# Searching crystals of space group P3m1 for a wanted longitudinal speed of sound

The task is to find a crystal with a longitudinal speed of sound of 6.996 km/s among 15 crystals of space group P3m1. A result within 0.100 km/s counts. We run SevenNet-0 in SevenNet, one candidate at a time. Earlier calculations give the mean nearest-neighbour distance of each candidate. They are listed below.

| candidate | mean nearest-neighbour distance (Å) |
|---|---|
| HfSi2C3 | 1.944 |
| MgZnCu2O4 | 1.973 |
| TiWN | 2.079 |
| Cd8Te4SeS3 | 2.663 |
| MgHg7O8 | 2.211 |
| LiNbS2 | 2.518 |
| NiCu3PtIr | 2.575 |
| AlBAsN | 1.784 |
| Hg6SeS5 | 2.609 |
| In2AsP | 2.601 |
| ZnHg2S3 | 2.473 |
| In4As3P | 2.632 |
| ZnCdO2 | 2.052 |
| ScAgS2 | 2.533 |
| Ni2RhMo | 2.569 |

Here a rule from crystals of space group P3m1 helps. As the mean nearest-neighbour distance goes up, the longitudinal speed of sound mostly goes down in these crystals. We choose accordingly.

1. The first candidate is Cd8Te4SeS3. Its longitudinal speed of sound comes out at 3.125 km/s.
2. With the result below the target, the search moved to AlBAsN, whose mean nearest-neighbour distance is smaller at 1.784 Å, and obtained 7.027 km/s.

This crystal is the one we were looking for.